# Mean nearest-neighbour distance of ZnCd2Hg3Te6 (P3m1) as a function of biaxial strain in the (10-10) plane

ZnCd2Hg3Te6 (P3m1): vary biaxial strain in the (10-10) plane until the mean nearest-neighbour distance is 2.8421 Å (tolerance 0.0010 Å). Calculated with PET-OMat-S using UPET 0.3.1. Runs are available only at 0, +1.2, +2.4 and +3.6 %.

The first calculation, at 0 %, gives 2.8260 Å. Because stretching a crystal usually moves its atoms apart, a value that is too low calls for a step toward +1.2 %. Run at +1.2 %: 2.8338 Å. Estimate by straight line: +2.5 %. Next run at +2.4 %: 2.8415 Å. At +2.4 %: 2.8415 Å. Meets 2.8421 Å. Search closed after three runs.